We looked for the biaxial strain in the (0001) plane at which the density of SiGe3 (P3m1) comes to 4.728 g/cm³, give or take 0.010 g/cm³. All runs were done with PBEsol in GPAW 26.7.0. The available runs cover -1.5, -0.75, 0, +0.75 and +1.5 %, and nothing in between or beyond.

The search begins at 0 %, with a result of 4.611 g/cm³.

So far the result is too low. We know that stretching a crystal usually lowers its density, so the search moves to -1.5 %. That run gives 4.727 g/cm³.

It is within the tolerance, so the search is done after two runs.